Volume per atom of Al2O3 (R-3c) as a function of biaxial strain in the (0001) plane

PET-OMat-S calculations with UPET 0.3.1 locate the biaxial strain in the (0001) plane giving Al2O3 (R-3c) a volume per atom of 8.70 Å³ (tolerance 0.03 Å³). Calculations are available only at -3, -2, -1 and 0 %.

The first run, at 0 %, gives 8.75 Å³.

Because stretching a crystal usually gives it more volume, a value that is too high points to -1 %. It gives 8.62 Å³.

The search ends without a match. The target of 8.70 Å³ falls between the results for -1 % and 0 %, adjacent settings, yet neither is within tolerance. The nearest is 0 % (8.75 Å³). Interpolating linearly, the target would be reached at about -0.4 %.